At which biaxial strain in the (0001) plane does the strain normal to the plane of GaInSe2 (P-6m2) come to −0.52 %, within a tolerance of 0.09 %? Calculations with PBE+D3(BJ), carried out in VASP, are used to answer this. Runs were possible at -1.6, -0.8, +0.8 and +1.6 % only, and the discussion below is confined to these settings.

A first run is made at −0.8 %, yielding 0.46 %.

At +0.8 %, the calculation gives −0.47 %. This setting was selected because the preceding value was too high and because a crystal that is stretched in a plane usually gets thinner across it.

This is sufficiently close to the target value of −0.52 %, and the search ends here.